### Density of ZrTiO4 (P-4m2) as a function of pressure, and where it meets the target

We want to know at which pressure the density of ZrTiO4 (P-4m2) comes to 5.29 g/cm³, give or take 0.01 g/cm³. The calculations were done with PBE in SIESTA. Keep in mind that we can run it at 0, 2, 4, 6 and 8 GPa, and at no other setting.

Starting at 0 GPa, the result was 5.16 g/cm³. Up to now the value is too low. It is known that pressure raises the density. Following that, the search moves on to 2 GPa, where the result is 5.23 g/cm³. Drawing a straight line through the last two results puts the target at roughly 3.7 GPa. The closest setting I could use was 4 GPa, and it gave 5.29 g/cm³. This result is close enough to 5.29 g/cm³, so no further runs are needed. The search took three runs in total.